Pressure as a handle on the volume per atom of MnB (Pnma)

Here's a search for the pressure at which MnB (Pnma) has a volume per atom of 8.324 Å³ (tolerance 0.008 Å³). All runs are PET-OMat-S, done in UPET. The calculations can only be done at 0, 1.5, 3 and 4.5 GPa. Any answer has to come from that set.

First run: 0 GPa, giving 8.380 Å³. As the value is too high and pressure lowers the volume per atom, the search shifts to 3 GPa. That run gave 8.266 Å³. From the last two runs, a linear estimate gives about 1.5 GPa. The next run is at 1.5 GPa, the closest setting available, and it gives 8.325 Å³. This one is inside the tolerance, which ends the search.